## The biaxial strain in the (001) plane at which TaIrS4 (Pmn2_1) attains a prescribed minimum direct gap

The biaxial strain in the (001) plane is varied until the minimum direct gap of TaIrS4 (Pmn2_1) lies within 0.01 eV of 0.31 eV. The minimum direct gap is obtained with PBE+D3(BJ) in VASP. Only the settings -0.8, 0, +0.8 and +1.6 % are available for calculation.

Run 1 is at +1.6 % and gives 0.36 eV. At the starting setting, which lies at one end of the range, the value came out too high. All remaining candidates lie on one side of this setting. Of these, 0 % was run next. Its result is 0.31 eV. This result matches the target of 0.31 eV within the tolerance. The search ends here, after two runs.